# The volume per atom of crystals of space group P3m1 and a search for a chosen value

My aim was to find a crystal among 10 crystals of space group P3m1 with a volume per atom of 30.311 Å³, allowing a deviation of 0.400 Å³. Each candidate was calculated separately with PBEsol in VASP. For every candidate the mean atomic mass was known beforehand, as shown in the table.

```
candidate    mean atomic mass (u)
Ga2In2SbAs3                 89.45
Zr2HfPb3S9                  84.74
AlIn5As3P3                  76.56
ZrHfTiSe6                   87.93
Mg5Cd3S8                    44.70
MgHg2O3                     78.91
Li2Ga2InAs                  57.18
InCuSe2                     84.08
TaGaGeC                     83.83
Sn2PbTe2Se                 129.80
```

Earlier results for crystals of space group P3m1 show that those with a higher mean atomic mass mostly have a larger volume per atom. I used this to guide my choice.

I started with Ga2In2SbAs3, which gave 26.946 Å³. To bring the result up, I went to Sn2PbTe2Se, which has a higher mean atomic mass (129.80 u). Its result was 30.180 Å³. This crystal matches the target of 30.311 Å³ within the tolerance, which ended my search.